My goal was a volume per atom of 11.786 Å³ for HfN (rock salt), within 0.020 Å³, by adjusting the biaxial strain in the (111) plane. I did the calculations in UPET 0.3.1 at the PET-OMat-S level. The settings available to me are 0, +1.2, +2.4 and +3.6 %, and nothing in between.

My first run, at 0 %, gave 11.650 Å³. The last result was too low, and since stretching a crystal usually gives it more volume, +2.4 % was the sensible next setting. That run gave 11.957 Å³.

The last two runs, joined by a straight line, point to about +1.1 %. I went with +1.2 %, the closest I could do, which gave 11.799 Å³. This meets the target of 11.786 Å³ within the tolerance, and I ended the search after three runs.

For reference, this table lists every run from above in the order it was made.

```
strain (%)  volume per atom (Å³)
0                         11.650
2.4                       11.957
1.2                       11.799
```